**Finding the biaxial strain in the (0001) plane that gives MgCdNF (P3m1) a chosen density**

We seek the biaxial strain in the (0001) plane at which MgCdNF (P3m1) has a density of 4.489 g/cm³, to within 0.009 g/cm³, and we use PET-OMat-S in UPET to find it. We can run the calculation only at -1.5, 0, +1.5 and +3 %.

The search opens with a run at 0 %. It yields 4.411 g/cm³.

So far the value is too low. Given that stretching a crystal usually lowers its density, the search turns to -1.5 %, where the calculation yields 4.489 g/cm³.

This meets the target 4.489 g/cm³ within the tolerance and ends the search after two runs.